Selecting from crystals of the WC type by elastic constant C44

There are 8 candidates, all of them crystals of the WC type. We want one with an elastic constant C44 of 129.56 GPa, accurate to 8.00 GPa. The calculations use r2SCAN, run in the unnamed code. Before starting, we collect the formation energy of each candidate. These results come from earlier calculations and appear in the table below.

```
candidate,formation energy (eV/atom)
MoN,-0.4075
TaN,-1.3331
WP,-0.4251
CuIr,0.1306
NbN,-1.3346
WN,-0.1556
AuRu,0.5512
VN,-1.3564
```

Earlier results for crystals of the WC type show a trend. Those with a higher formation energy mostly have a lower elastic constant C44. We use this to guide the choice.

Step 1: calculate CuIr. The result is 59.57 GPa. This is too low. So we choose a crystal with a lower formation energy: WP, with −0.4251 eV/atom. It gives 186.37 GPa. From the last two points, a straight line predicts a formation energy of roughly −0.1761 eV/atom. The nearest remaining crystal is WN, with −0.1556 eV/atom. It yields 128.05 GPa. This lies within the tolerance. The search therefore stops at this crystal.